For MnHgPb2O4 (P4/mmm), we searched for the pressure at which the lattice parameter a equals 3.750 Å to within 0.004 Å, using PET-OMat-S as implemented in UPET 0.3.1. Only the settings 0, 2.5, 5 and 7.5 GPa are accessible in these calculations.

At 5 GPa, the first calculation yields 3.774 Å. At this point the value is too high. It is known that pressure usually shortens the lattice parameters. Following this, we chose 7.5 GPa, which gives 3.750 Å. The result falls within the tolerance, which completes the search after two runs.